For Al2CoNi (P4/mmm), the aim is to find the pressure at which the mean nearest-neighbour distance comes to 2.3976 Å within 0.0030 Å. Calculations with r2SCAN, carried out in the unnamed plane-wave code, settle the matter. It should be kept in mind that the available settings are restricted to 0, 4, 8, 12 and 16 GPa, and no calculation can be performed between or beyond them.

At 0 GPa, the starting point, the result is 2.4583 Å. It is known that pressure usually brings the atoms closer together. With the current value too high, this fixes the side on which the search must continue, and the run with 8 GPa returned 2.4265 Å. Taking the last two results as lying on a straight line gives an estimate of about 15.3 GPa for the target. The closest setting available is 16 GPa, where the calculation gives 2.3995 Å. This meets the target 2.3976 Å within the tolerance, which concludes the search after three runs.